To find which of 10 crystals of four elements reaches a shear modulus of 14.8 GPa within 3.0 GPa, the candidates are calculated in turn with HSE06 in VASP. For each candidate, the formation energy is already known from previous calculations and is listed below.

```
candidate     structure  formation energy (eV/atom)
AlCd2AgTe4        I-42m                     -0.5427
CdSiSbAs     I2_12_12_1                     -0.0756
Mg2Al3GaO8         R-3m                     -2.9231
MgZrTlIr          F-43m                     -0.4033
Sr2YFeO6          Fm-3m                     -2.4811
Cd2Si2SbAs3          C2                     -0.1409
Mg2InAgSe4        I-42m                     -0.9865
Zr2SiGeO8         I-4m2                     -3.0238
AlCd2AgS4         I-42m                     -0.8224
Ca2SiGeO6         Fm-3m                     -2.6272
```

Previous results for crystals of four elements point to a common trend, in which candidates with a higher formation energy mostly have a lower shear modulus. This trend is used to pick the next candidate. For the first candidate, Sr2YFeO6, the calculation gives 71.8 GPa. Because the value is too high, the search turns to AlCd2AgS4, which has a higher formation energy (-0.8224 eV/atom). The calculation gives 20.3 GPa. From the last two points, a straight line predicts a formation energy of roughly -0.6453 eV/atom. The nearest remaining crystal is AlCd2AgTe4, with -0.5427 eV/atom. It yields 16.0 GPa. That meets the target of 14.8 GPa within the tolerance, and the search stops after three runs.